**Fermi velocity of crystals of space group I-4m2: search for a target value**

The aim is a crystal among 11 crystals of space group I-4m2 whose Fermi velocity is 2.321 ×10⁵ m/s, within 0.400 ×10⁵ m/s. The Fermi velocity is obtained with PBEsol in GPAW 26.7.0 for one candidate after another.

Below is the volume per atom of each candidate, taken from earlier calculations.

| candidate | volume per atom (Å³) |
|---|---|
| TiGa2Ag | 15.9 |
| TiAl2Ag | 16.0 |
| InSb | 26.4 |
| MgGaCd | 22.8 |
| AlSb | 22.6 |
| GaSb | 22.8 |
| PtSiGe | 16.8 |
| PtGe | 16.7 |
| PdPtSi | 15.2 |
| AlCoNiRh | 12.0 |
| NbAlAgRu | 15.5 |

Among crystals of space group I-4m2, a larger volume per atom has mostly gone with a higher Fermi velocity in earlier results. The search uses this to pick the next candidate.

First, PtGe is calculated: 7.381 ×10⁵ m/s. The target lies below this value, so AlCoNiRh, at a smaller volume per atom of 12.0 Å³, is calculated next: 2.566 ×10⁵ m/s. The search ends with this crystal, which meets the target of 2.321 ×10⁵ m/s after two runs.